## Finding the pressure at which GaAgTe2 (I-42d) reaches a target minimum direct gap

Find the pressure at which GaAgTe2 (I-42d) has a minimum direct gap of 0.551 eV, within 0.006 eV. The runs use MS0 in VASP. Only the settings 0, 0.5, 1 and 2 GPa can be used for runs.

Run 1, at 0 GPa, gives 0.430 eV. Too low already at the end setting: this leaves only the settings on one side. Trying 0.5 GPa next gives 0.463 eV. A straight line through the last two runs reaches the target at about 1.83 GPa. The nearest available setting is 2 GPa, which gives 0.552 eV. This lies within the tolerance, so the search ends after three runs.